Screening crystals that contain iodine by formation energy

The task was to find, among 9 crystals that contain iodine, one whose formation energy was -1.065 eV/atom within 0.040 eV/atom. Candidates were calculated one at a time with PET-OMat-S in UPET. The mean nearest-neighbour distance of each candidate was known from earlier calculations:

```
candidate      structure  mean nearest-neighbour distance (Å)
CuAuI2               R3m                                 2.66
Cu2IN                 C2                                 2.05
Li3Sc2AlAs3I3       P31m                                 2.66
CsSnIBrCl           Pmm2                                 3.11
Rb2WI6             Fm-3m                                 3.07
Hf4Si4P2ICl         I4mm                                 2.68
Pd2Sb2PI            P2_1                                 2.61
ScV2IN2            P-6m2                                 2.17
NaLaBiI           P4/mmm                                 3.31
```

For crystals that contain iodine, a larger mean nearest-neighbour distance had mostly come with a lower formation energy in earlier results, so the search followed that trend.

1. The formation energy of Li3Sc2AlAs3I3, the first candidate, was -0.924 eV/atom.
2. The value exceeded the target, so we moved to a larger mean nearest-neighbour distance and took Rb2WI6 (3.07 Å), which gave -0.828 eV/atom.
3. The result for Rb2WI6 moved away from the target, against the rule of thumb, so the mean nearest-neighbour distance was not all that counted. The search went on. Since the result was too high, we chose NaLaBiI, with a larger mean nearest-neighbour distance of 3.31 Å. It gave -1.057 eV/atom.

After three runs, NaLaBiI gave -1.057 eV/atom and met the target.